# Searching crystals of space group P-4m2 for a chosen band gap

Target: a band gap of 0.467 eV, within 0.070 eV. The candidates are 10 crystals of space group P-4m2. We run PBE calculations in Elk 10.4.9, one crystal after another. The geometries come from an earlier relaxation with PBEsol.

For all candidates, the mean atomic mass is known in advance:

| candidate | mean atomic mass (u) |
|---|---|
| In2SbAs | 107 |
| In2SbN | 91 |
| Zn2SeS | 60 |
| ScNbO4 | 34 |
| HfTiS4 | 59 |
| AlInP2 | 51 |
| GaInAsP | 73 |
| Ge3Sn | 84 |
| TiSiC2 | 25 |
| Ga3InP4 | 56 |

Among crystals of space group P-4m2, a higher mean atomic mass mostly goes with a smaller band gap. This comes from earlier results. It helps us pick the next candidate. The first candidate is Zn2SeS. Its band gap comes out as 1.667 eV. This is too high. So we pick a crystal with a higher mean atomic mass: In2SbAs, at 107 u. It gives 0.000 eV. Drawing a straight line through the last two results gives a mean atomic mass of about 94 u. We pick In2SbN, whose mean atomic mass of 91 u is closest. It gives 0.000 eV. The value falls short. GaInAsP has a lower mean atomic mass, namely 73 u. We calculate it and get 0.434 eV. This crystal meets the target of 0.467 eV within the tolerance. We stop here, after four runs.